Search for a target formation energy among crystals that contain hydrogen

Out of 8 crystals that contain hydrogen, the search looks for one with a formation energy of −1.17 eV/atom ± 0.04 eV/atom. Each candidate is calculated in turn with SCAN in GPAW 26.7.0.

For reference, the volumes per atom of the candidates, taken from earlier calculations, are as follows.

```
candidate         structure  volume per atom (Å³)
CaLiH3     cubic perovskite                  9.38
NaZn2CuH6             Fm-3m                  8.90
Ga2PbH2               P-3m1                 15.66
LiSrH3     cubic perovskite                 10.89
BaLiH3     cubic perovskite                 12.83
LiH               rock salt                  8.11
BaGa2H2               P-3m1                 17.61
Cs2HBr               P4/mmm                 34.53
```

For crystals that contain hydrogen, earlier results indicate that volume per atom and formation energy mostly move in opposite directions. Candidates with a larger volume per atom are therefore expected to have a lower formation energy. The search starts with LiSrH3, which gives −0.61 eV/atom. To bring the result down, a crystal with a larger volume per atom is chosen, namely BaGa2H2 at 17.61 Å³, and it yields −0.51 eV/atom. The result for BaGa2H2 moved away from the target, contrary to the rule of thumb. The volume per atom therefore does not determine the outcome alone. To bring the result down, a crystal with a larger volume per atom is chosen, namely Cs2HBr at 34.53 Å³, and it yields −1.16 eV/atom. With this result the target of −1.17 eV/atom is met within the tolerance, and this crystal is therefore the answer.